## Searching films with (110) faces that contain fluorine for a wanted ionisation energy

Here we ask which of 11 films with (110) faces that contain fluorine comes within 0.20 eV of an ionisation energy of 6.65 eV. Calculations with HSE06 in VASP are run for one candidate after another. The structures used here come from an earlier relaxation with PBEsol.

Here are the values of band gap for the candidates, known from earlier calculations.

\begin{tabular}{lrrr}
\hline
candidate & crystal structure & film & band gap (eV) \\
\hline
CsF(110) & rock salt & 8.5 Å & 5.71 \\
Mg3ClF5(110) & – & 10 Å, Cl at the surface & 4.21 \\
K2NaF3(110) & – & 11 Å, Na at the surface & 6.49 \\
K2AgF3(110) & – & 11 Å, Ag at the surface & 3.87 \\
KF(110) & – & 11 Å, K at the surface & 6.22 \\
Cu5Cl3F2(110) & – & 9 Å, F at the surface & 2.10 \\
PdF4(110) & I4\_1md & 9.3 Å & 1.50 \\
Cs2WCl4F2(110) & – & 7 Å, F at the surface & 0.83 \\
SrF2(110) & fluorite & 14.3 Å & 7.12 \\
MgF2(110) & – & 10 Å, F at the surface & 8.02 \\
Cs2PtBr4F2(110) & – & 8 Å, F at the surface & 2.90 \\
\hline
\end{tabular}

Earlier results for films with (110) faces that contain fluorine show that those with a larger band gap mostly have a higher ionisation energy as well. We use this to guide the choice among the candidates.

Starting with SrF2(110), we find an ionisation energy of 8.03 eV. The value lies above the target, so we turn to CsF(110), whose band gap of 5.71 eV is smaller. It comes out at 6.54 eV. With that, this crystal meets the target of 6.65 eV, and no further candidates need checking.